Which biaxial strain in the (10-10) plane gives AlN (wurtzite) a mean nearest-neighbour distance of 1.8642 Å? We accept results within 0.0010 Å. The calculations use the unnamed code with r2SCAN+D3(BJ). The available settings are -2.4, -1.6, -0.8 and 0 %. Runs at any other setting are not possible.

Our first calculation is at 0 %. It yields 1.8820 Å. With the value too high, and knowing that stretching a crystal usually moves its atoms apart, we choose -1.6 %. This run gives 1.8677 Å.

The last step went the right way, but not far enough. So we go on to -2.4 %. It gives 1.8609 Å. We end with the pair -2.4 % and -1.6 %. They are neighbours, and their results lie on either side of 1.8642 Å. Neither is within the tolerance. The closer one is -2.4 %, at 1.8609 Å. Along a straight line between the two results, the target would be reached at about -2.01 %.